At which pressure does the lattice parameter c of W4Si3Ge5 (Imm2) come to 8.034 Å? The tolerance is 0.008 Å. To answer this, I ran r2SCAN calculations in the unnamed plane-wave code. The set of possible settings is 0, 5, 10 and 15 GPa, and no others can be run.

The first run, at 15 GPa, gives 7.884 Å. So far the result is too low. Since pressure usually shortens the lattice parameters, the next setting should be 10 GPa. The run with 10 GPa gives 7.929 Å.

Following a straight line through the last two points, the target lies near -1.7 GPa. The next run is therefore at 0 GPa. It gives 8.036 Å. This is within the tolerance. The search is complete.